Finding a given volume per atom among crystals of four elements

To find which of 9 crystals of four elements comes within 0.40 Å³ of a volume per atom of 21.86 Å³, I ran PBE+D4 in CP2K for one candidate at a time.

The table gives the known mean atomic mass of each candidate.

| candidate | structure | mean atomic mass (u) |
|---|---|---|
| Al6Sb3AsP2 | Pmm2 | 55.3 |
| SrZnNF | P4/nmm | 46.5 |
| BaBiIO2 | Cmcm | 101.0 |
| AlGaIn3Sb5 | Cm | 105.0 |
| Ba6Bi2PN | P-6m2 | 128.7 |
| MgZn2Se2S | I-4m2 | 57.5 |
| NaCaIn3P4 | P-43m | 59.0 |
| Al4TeSeS2 | R3m | 47.3 |
| CaAlCuAs2 | Pmmm | 56.1 |

In earlier results for crystals of four elements, the volume per atom was mostly larger where the mean atomic mass was higher. I took this as the guide for the search.

The search begins with Ba6Bi2PN, whose volume per atom is 38.37 Å³. That is too high, so the next candidate has a lower mean atomic mass: Al6Sb3AsP2, at 55.3 u. It gives 24.88 Å³. Too high. I moved to a lower mean atomic mass with SrZnNF (46.5 u), which gives 14.43 Å³. Since the value is too low, the next choice is Al4TeSeS2, whose mean atomic mass is higher at 47.3 u. The result is 24.05 Å³. No crystal was found. Given the results so far and the rule that set the order of the search, the window for the mean atomic mass is 46.5 u to 47.3 u. None of the remaining candidates lies in that window. The closest result: Al4TeSeS2, with 24.05 Å³.